Finding the share of W replaced by Au that gives W (bcc) its desired volume per atom

Calculations with PBE, performed in VASP, are used to locate the share of W replaced by Au at which W (bcc) has a volume per atom of 16.16 Å³, within 0.09 Å³. Within this study, a crystal can be computed at 0, 25, 50, 75 and 100 % only.

At 50 %, the starting point, the calculation returns 16.87 Å³. This is too high, and a single run does not show which way to go, so a second run is made at 0 %. It gives 16.15 Å³.

The value is acceptably close to 16.16 Å³, and no further runs are required. Interpolation suggests that the precise value of 16.16 Å³ lies at around 0.7 %.